The biaxial strain in the (001) plane at which the minimum direct gap of MgZnTe2 (P-4m2) reaches 2.226 eV, within 0.005 eV, is sought by calculations with LAK in VASP. Calculations can be carried out at -4.5, -3, -1.5 and 0 % and at no other settings.

A value of 2.179 eV results from the initial run at 0 %.

-1.5 % was chosen next and gave 2.227 eV. It was selected because the first run, made at an extreme setting, gave a value that was too low, which leaves only the settings on one side. With this, 2.226 eV is reached within the tolerance, and no further setting is tried.